Locating a target density of states near the Fermi level among films that contain molybdenum

Which of 10 films that contain molybdenum has a density of states near the Fermi level of 0.547 states/eV per atom, within 0.020 states/eV per atom? The density of states near the Fermi level is calculated with LDA in CP2K 2026.2 for one candidate at a time.

From earlier calculations, the mean nearest-neighbour distances of the candidates are as follows.

| candidate | crystal structure | film | mean nearest-neighbour distance (Å) |
|---|---|---|---|
| MoC(11-20) | WC type | 5.8 Å | 2.07 |
| CoNiMo2(110) | Pmmm | 8.6 Å | 2.50 |
| Co2MoB4(100) | Immm | 6.0 Å | 1.89 |
| VMoN2(10-10) | P-3m1 | 4.8 Å | 2.00 |
| Mo2C(001) | Pbcn | 10.4 Å | 2.06 |
| TiMoSi4(110) | F222 | 6.1 Å | 2.42 |
| MoSiAs(001) | – | 8 Å, As at the surface | 2.59 |
| AlMoB(001) | Cmcm | 6.2 Å | 2.13 |
| MoSiGe(100) | I4mm | 11.4 Å | 2.57 |
| TiMo(010) | Cmmm | 11.6 Å | 2.61 |

For films that contain molybdenum, previous results indicate that the density of states near the Fermi level is mostly higher where the mean nearest-neighbour distance is larger. The search uses this to select candidates.

Co2MoB4(100) is taken first, with a result of 0.479 states/eV per atom. Since the value is too low, VMoN2(10-10) is chosen next for its larger mean nearest-neighbour distance of 2.00 Å. It yields 0.554 states/eV per atom. It is thus the crystal that was looked for.